Goal: among 13 crystals of four elements, find one whose mean nearest-neighbour distance is 2.59 Å within 0.02 Å. Method: PBEsol calculations in VASP, one candidate after another. For every candidate, the mean atomic mass is already known. It is listed in the table below.

```
candidate,mean atomic mass (u)
ZnCd6HgSe8 (P1),98.3
TaV2MoGe2 (P4mm),87.3
Al2Ga4P3N3 (Cm),39.0
Al8Sb3AsP4 (R3m),48.7
Nb3V2CN4 (Amm2),44.9
CuGeBiSe (R3m),106.0
TaCoNiSi2 (I-4m2),70.9
ZrGePb2N4 (Cm),79.3
Y3Al3Ga2N8 (Pm),37.4
Sr2ZrRuO6 (Amm2),46.4
ZnCdHgSe3 (P3m1),102.5
Hf2TiC2N (I4mm),73.8
ZrHf6TaN8 (Fmm2),90.9
```

Among crystals of four elements, a higher mean atomic mass mostly goes with a larger mean nearest-neighbour distance, as earlier results show. We use this to choose among the candidates. We start with Al2Ga4P3N3, which gives 2.06 Å. Too low. Following the rule of thumb, we pick ZnCd6HgSe8, with a higher mean atomic mass of 98.3 u. The result is 2.58 Å. The value is within the tolerance. This crystal is therefore the one sought, and the search ends after two runs.